The task is set for Ag (R-3m). At which pressure does its lattice parameter c come to 21.12 Å, within 0.03 Å? Calculations with MACE-MPA-0 in MACE are used to answer this. Calculations can be carried out at 0, 2, 4 and 8 GPa, and at no other settings.

A first run at 0 GPa gives 21.66 Å. 4 GPa is chosen next. The reason is that the current value is too high and pressure usually shortens the lattice parameters. The run at 4 GPa gives 21.36 Å. By a linear estimate, about 7.2 GPa is needed. This is rounded to 8 GPa. There, 21.13 Å is obtained. The result is close enough to 21.12 Å, and the search is complete.